For Cu3Ge (P-6m2) I look for the biaxial strain in the (0001) plane that brings the in-plane stress to -1.81 GPa, give or take 0.30 GPa, using PBEsol in VASP. I can only run the calculations at -1.5, -0.75, +0.75 and +1.5 %.

The first setting I try is -1.5 %. Result: -3.67 GPa. More stretching needs more tensile stress. With the current value too low, that points me to -0.75 %, and the run there gives -1.73 GPa. That is within the tolerance. At -0.75 % the value is -1.73 GPa, reached after two runs. For exactly -1.81 GPa, interpolation between the runs gives a setting of about -0.781 %.